The search looks among 12 crystals that contain magnesium for one with a volume per atom of 8.80 Å³ ± 0.60 Å³. Candidates are calculated one by one with PBE+D3 in SIESTA 5.4.2.

The following table gives the known mean atomic mass of every candidate.

| candidate | structure | mean atomic mass (u) |
|---|---|---|
| MgZnAl4O8 | F-43m | 23.3 |
| Mg4TeS3 | Pm | 40.1 |
| MgCl2 | CdI2 type | 31.7 |
| MgZnCd2S4 | P222_1 | 55.3 |
| MgZnIN | R3m | 57.6 |
| Mg2SiO4 | Pbam | 20.1 |
| Mg3CdF8 | Pm-3m | 28.1 |
| Mg3Zn4O7 | R3m | 31.9 |
| MgZnO2 | Cmmm | 30.4 |
| MgZn2CdO4 | P4mm | 41.4 |
| Mg3AsP | Pmm2 | 35.8 |
| Mg6TeSeS4 | R3 | 40.1 |

The search draws on a trend seen earlier for crystals that contain magnesium: a higher mean atomic mass mostly comes with a larger volume per atom.

We start with Mg4TeS3: 25.24 Å³. To bring the value down, Mg2SiO4 is chosen for its lower mean atomic mass of 20.1 u. It yields 9.03 Å³. The search therefore ends: this is the crystal sought.